For Si2GeN4 (P2_1/m), we search for the share of Si replaced by Sn that gives an effective electron mass of 0.275 mₑ, with a tolerance of 0.010 mₑ. The calculations use PBEsol in GPAW. The available settings are 25, 50, 75 and 100 %. Nothing in between can be computed.

At 25 %, our first calculation gives 0.374 mₑ. The first run, at the outermost setting, gave a value that is too high. With that, the search can only move in one direction. Next comes 75 %, with a result of 0.203 mₑ. A linear estimate from the last two runs points to about 54 %. We take 50 %, the closest available setting, and get 0.281 mₑ. The result lies within the tolerance, which completes the search.